Suppose we need the mean nearest-neighbour distance of RbMnTe2 (I-4m2) to be 2.935 Å, within 0.001 Å. Calculations with PET-OMat-S in UPET 0.3.1 tell us which biaxial strain in the (100) plane achieves this. Calculations are available only at the following settings: 0, +1, +2 and +3 %.

The search opens with a run at +3 %, which gives 2.943 Å. The value so far is too high. Since stretching a crystal usually moves its atoms apart, the next setting to try is +2 %, which gives 2.937 Å. That moved in the right direction without reaching the target. A run further on, at 0 %, gives 2.927 Å. The target lies between the results at 0 % and +2 %, so we try +1 %, which lies between them. It gives 2.932 Å. Neither +1 % nor +2 % gives a result within the tolerance, although the target of 2.935 Å lies between their results. Since they are neighbouring settings, there is nothing left to try. We report +2 % as the closest, with 2.937 Å, and note that a straight line between the two results reaches the target near +1.6 %.